**Searching crystals of three elements for a given formation energy**

Task: among 10 crystals of three elements, find one with a formation energy of -0.437 eV/atom, within 0.020 eV/atom. The formation energy is calculated one candidate at a time with PBE in VASP 6.6.1.

For each candidate, earlier calculations have already given the mean nearest-neighbour distance:

```
candidate         mean nearest-neighbour distance (Å)
TaMo3N4 (R-3m)                                 2.1736
Al5BP6 (Cm)                                    2.2507
MnCoSi (Pnma)                                  2.3422
AlIn6As7 (R3m)                                 2.6318
HfTa2C3 (Immm)                                 2.2528
HfTaC2 (Pm)                                    2.2610
Rh6WMo (P-6m2)                                 2.7007
ZrWN2 (R-3m)                                   2.2164
LiTaO3 (C2/m)                                  1.9947
In3Ag3Sb2 (Pmm2)                               2.8508
```

In earlier results on crystals of three elements, mean nearest-neighbour distances and formation energies mostly rise together: a larger mean nearest-neighbour distance, a higher formation energy. That guides the choice.

A first run on Rh6WMo returns a formation energy of -0.270 eV/atom. To bring the value down, the next candidate has a smaller mean nearest-neighbour distance: AlIn6As7 (2.6318 Å). It returns -0.262 eV/atom. Against the tendency, AlIn6As7 landed further from the target. Clearly mean nearest-neighbour distance alone does not decide. To bring the value down, the next candidate has a smaller mean nearest-neighbour distance: MnCoSi (2.3422 Å). It returns -0.443 eV/atom. This is the crystal that was looked for.